Crystals of space group Pmmm screened for a target mean nearest-neighbour distance

This memo describes a search among 10 crystals of space group Pmmm for a crystal whose mean nearest-neighbour distance is 2.493 Å, within 0.020 Å. Each candidate is calculated in turn with PBEsol in GPAW.

For each candidate, the mean atomic mass is already known and is given in the following table.

```
candidate	mean atomic mass (u)
Zr2TiTaSi4	65.5
Ba2ScCu3O7	47.9
Al3CuPtRh	73.7
Ti3NbC4	35.6
NaLaSi4	45.7
Al4CoNi2Ir	59.6
NaLi3H4	6.0
NiCuRu2	81.1
VWSi2	72.7
MnFeCoNi	57.1
```

Since earlier results for crystals of space group Pmmm mostly pair a higher mean atomic mass with a larger mean nearest-neighbour distance, the mean atomic mass of each candidate serves as a guide to its mean nearest-neighbour distance.

1. A first calculation for NiCuRu2 gives a mean nearest-neighbour distance of 2.535 Å.
2. Since the value is too high, the next choice is VWSi2, with a lower mean atomic mass of 72.7 u. The result is 2.509 Å.

This crystal meets the requirement, and the search ends here.